Which of 8 films that contain arsenic has an ionisation energy of 5.16 eV, within 0.05 eV? We calculate the ionisation energy with r2SCAN in VASP, one candidate at a time.

Earlier calculations give the mean nearest-neighbour distance of each candidate:

| candidate | crystal structure | film | mean nearest-neighbour distance (Å) |
|---|---|---|---|
| Al4AsP3(010) | Cm | 7.9 Å | 2.340 |
| BAs(110) | zinc blende | 16.9 Å | 2.053 |
| TaAs(110) | I4_1md | 6.1 Å | 2.577 |
| GaAs(110) | zinc blende | 10.1 Å | 2.437 |
| Al2AsP(100) | Pmn2_1 | 9.8 Å | 2.359 |
| Ga3In2SbAs4(100) | I-4m2 | 4.2 Å | 2.475 |
| In5As4P(11-20) | R3m | 4.3 Å | 2.561 |
| AlAs(001) | Pa-3 | 7.0 Å | 2.415 |

Earlier results for films that contain arsenic show a trend: as the mean nearest-neighbour distance grows, the ionisation energy mostly falls. This trend steers the choice of the next candidate.

The first calculation treats TaAs(110) and yields 4.13 eV. The result stays under the target. The next candidate, Al4AsP3(010), has a smaller mean nearest-neighbour distance (2.340 Å) and gives 5.93 eV. The linear estimate from the last two results is a mean nearest-neighbour distance of about 2.441 Å. The nearest remaining candidate is GaAs(110), at 2.437 Å, which gives 5.17 eV. That is within the tolerance, so this crystal is the one sought. The search stops here.